This search goes through 12 crystals that contain germanium, one at a time, until one shows a band gap of 0.98 eV within 0.08 eV. Method: PBE in GPAW. Before these runs, all structures were relaxed using PBEsol. Known mean atomic mass of each candidate:

```json
[
  {"candidate": "Hf3Ti2Ge3", "structure": "P6_3/mcm", "mean atomic mass (u)": 106.14},
  {"candidate": "Cd2SiGeO6", "structure": "R3", "mean atomic mass (u)": 42.15},
  {"candidate": "Ge2Sb2Te5", "structure": "Cm", "mean atomic mass (u)": 114.09},
  {"candidate": "Si3GeO8", "structure": "P3", "mean atomic mass (u)": 23.74},
  {"candidate": "GeSnPb5C5", "structure": "Cm", "mean atomic mass (u)": 107.28},
  {"candidate": "NbCrGe", "structure": "P-62m", "mean atomic mass (u)": 72.51},
  {"candidate": "SiGe", "structure": "P-6m2", "mean atomic mass (u)": 50.36},
  {"candidate": "MgSc2GeO6", "structure": "P4/mmm", "mean atomic mass (u)": 28.28},
  {"candidate": "CdGePbSe4", "structure": "I-4", "mean atomic mass (u)": 101.16},
  {"candidate": "AuPtGe7Sn", "structure": "P1", "mean atomic mass (u)": 101.92},
  {"candidate": "ScTaGe2O6", "structure": "P4/mmm", "mean atomic mass (u)": 46.72},
  {"candidate": "GeSe", "structure": "R3m", "mean atomic mass (u)": 75.80}
]
```

In crystals that contain germanium, mean atomic mass is a useful guide, since earlier results mostly pair a higher mean atomic mass with a smaller band gap. GeSnPb5C5 is calculated first and gives 0.00 eV. That is below the target, so the next candidate should have a lower mean atomic mass: GeSe, whose mean atomic mass is 75.80 u. It gives 0.27 eV. To raise the result, the next crystal has a lower mean atomic mass: SiGe, at 50.36 u. Its calculation gives 0.35 eV. Since the value is too low, MgSc2GeO6 is tried next for its lower mean atomic mass of 28.28 u. It gives 0.96 eV. Done. MgSc2GeO6 gives 0.96 eV, within range of 0.98 eV, after four runs.